# Searching among crystals of space group P-31m that contain oxygen for a given band gap

Which of 9 crystals of space group P-31m that contain oxygen has a band gap of 0.63 eV, within 0.06 eV? To find out, the band gap is calculated with PBE in Quantum ESPRESSO for one candidate at a time. Already available for all candidates is the mean atomic mass, listed in the following table.

| candidate | mean atomic mass (u) |
|---|---|
| AlGaIn2O4 | 48.79 |
| ScGaCu2O4 | 38.22 |
| Na5Pb2O6 | 48.10 |
| Ag5Pb2O6 | 80.75 |
| Cu5Pb2O6 | 63.70 |
| BaSb2O6 | 52.98 |
| AlGa2In3Cu6O12 | 45.17 |
| Zr10Al6O | 64.13 |
| ScInCu2O4 | 43.86 |

Previous results for crystals of space group P-31m that contain oxygen indicate that a higher mean atomic mass mostly comes with a smaller band gap. Candidates are chosen with this in mind.

The search starts with ScGaCu2O4. Its band gap is 1.45 eV. Being too high, the value points to a higher mean atomic mass. Accordingly, AlGaIn2O4 (48.79 u) is calculated next, giving 0.00 eV. The linear estimate from the last two results is a mean atomic mass of about 44.20 u. Closest to this among those left is ScInCu2O4 at 43.86 u, giving 1.21 eV. A straight line through the last two results puts the target at a mean atomic mass of about 46.22 u. Of the crystals left, AlGa2In3Cu6O12 comes nearest, at 45.17 u, and gives 0.49 eV. In this case the search yields no crystal that meets the requirement. According to the calculations and the rule that directed the choice of candidates, the mean atomic mass sought lies between 43.86 u and 45.17 u. None of the untried crystals has a value there. The closest of the results, 0.49 eV, was obtained for AlGa2In3Cu6O12 in the course of four runs.